We want the density of SiGe2 (P3m1) to come to 4.444 g/cm³, give or take 0.006 g/cm³, and we look for the strain along [11-20] under uniaxial stress that does this. Each run is an r2SCAN calculation in VASP 6.6.1. We can only run the calculation at the following settings: -2, -1, 0, +1 and +2 %.

The starting run at 0 % comes out at 4.403 g/cm³.

The current value is too low, and since stretching a crystal usually lowers its density, we choose −1 % for the next run. It yields 4.433 g/cm³.

We moved in the right direction, just not far enough. The next run, at −2 %, gives 4.463 g/cm³.

Between −2 % and −1 % there is no further setting to try, and neither of them comes within the tolerance of the target, even though 4.444 g/cm³ lies between their results. The closer one is −1 %, giving 4.433 g/cm³. Drawing a straight line between the two results, the target is reached at about −1.4 %.

For reference, all of these runs are collected here in the order they were carried out.

| strain (%) | density (g/cm³) |
|---|---|
| 0 | 4.403 |
| −1 | 4.433 |
| −2 | 4.463 |